This search covers 14 crystals that contain yttrium. The target maximum zone-centre phonon frequency without LO shift is 642.93 cm⁻¹, within 30.00 cm⁻¹. Candidates are calculated one after the other with MACE-MPA-0 in MACE.

Earlier calculations give the mean nearest-neighbour distance of each candidate. The table lists them.

```
candidate          mean nearest-neighbour distance (Å)
YSc2AlN4 (P4mm)                                   2.14
YScAl2O6 (I-42m)                                  1.95
YNbNi2Sn2 (R3m)                                   2.57
La2Y2Sc2O9 (P3m1)                                 2.25
Y3InO (Pm-3m)                                     2.61
YAg2 (I4/mmm)                                     3.05
Y2InSn5 (I4/mmm)                                  3.32
YN (P6_3/mmc)                                     2.33
YZrN2 (R-3m)                                      2.34
Y3InN (Pm-3m)                                     2.62
LuYAl2O6 (Fm-3m)                                  1.99
YScO3 (I4/mcm)                                    2.12
Y2SiSnO7 (Cm)                                     1.86
LaYAl2O6 (R32)                                    2.00
```

The choice uses a trend seen before in crystals that contain yttrium. Crystals of this kind with a larger mean nearest-neighbour distance mostly have a lower maximum zone-centre phonon frequency without LO shift.

The search starts with YZrN2. Result: 496.76 cm⁻¹.

Too low. So the next candidate has a smaller mean nearest-neighbour distance. This is YScO3, at 2.12 Å. Result: 788.81 cm⁻¹.

A straight line through the last two results puts the target at a mean nearest-neighbour distance of about 2.23 Å. Of the candidates left, La2Y2Sc2O9 comes nearest with 2.25 Å, and it gives 606.59 cm⁻¹.

A straight line through the last two results puts the target at a mean nearest-neighbour distance of about 2.22 Å. Closest among those left is YSc2AlN4 (2.14 Å), which gives 657.95 cm⁻¹.

It matches 642.93 cm⁻¹ within the tolerance. The search ends with this crystal.